Setting the density of CaTiO3 (cubic perovskite) by varying the pressure

The task is to find the pressure at which CaTiO3 (cubic perovskite) has a density of 4.062 g/cm³, to within 0.020 g/cm³. Each run uses MACE-MPA-0 in MACE 0.3.16. Runs can only be done at 0, 4, 8, 12 and 16 GPa. Nothing in between is available.

The search begins at 0 GPa, with a result of 3.839 g/cm³. The value so far is too low. Since pressure raises the density, the next run moves to 4 GPa, which gives 3.921 g/cm³. From a linear estimate through the last two points, the target lies near 10.9 GPa. The closest available setting, 12 GPa, yields 4.073 g/cm³. This lies within the tolerance, and the search ends.